The question addressed here is which strain along [0001] under uniaxial stress yields a volume per atom of 31.41 Å³ for Bi2TeSe2 (R-3m), within 0.05 Å³. It is answered by r2SCAN+D3(BJ) calculations in VASP. Only the settings 0, +1.2, +2.4 and +3.6 % could be sampled in the runs.

A first run at 0 % gives 30.83 Å³. The last value was found to be too low. This points to the side of +1.2 %, because stretching a crystal usually gives it more volume, and a value of 31.06 Å³ was obtained with that setting. The previous step went in the right direction but not far enough. The next calculation is therefore performed further on, at +2.4 %, and gives 31.31 Å³. The change moved the result towards the target without reaching it, so the setting is advanced further to +3.6 %. This gives 31.57 Å³. Between the neighbouring settings +2.4 % and +3.6 %, the calculated values enclose the target of 31.41 Å³, yet neither is close enough to it. Of the two, +2.4 % is closer, giving 31.31 Å³. The target is estimated by linear interpolation to be reached near +2.9 %.